## Density of TiPt8 (I4/mmm) as a function of share of Pt replaced by Au

Calculations with r2SCAN in VASP 6.6.1 are used to find the share of Pt replaced by Au at which TiPt8 (I4/mmm) has a density of 18.3 g/cm³, within 0.1 g/cm³. Runs are possible only at the following settings: 0, 37.5, 50, 87.5 and 100 %.

The search is started at 87.5 %, where 17.4 g/cm³ is obtained. The value falls short of the target. Since the direction is not known from a single run, a second run is made at 100 %, giving 17.2 g/cm³. A straight-line estimate through the last two points gives about 31 %. The nearest available setting is 37.5 %, and it yields 18.7 g/cm³. A straight line through the last two runs reaches the target at about 54 %. The nearest available setting, 50 %, gives 18.4 g/cm³. The tolerance is met, and the search is concluded after four runs.

All runs described above are listed below in the order in which they were made.

```
share replaced (%)  density (g/cm³)
87.5                           17.4
100                            17.2
37.5                           18.7
50                             18.4
```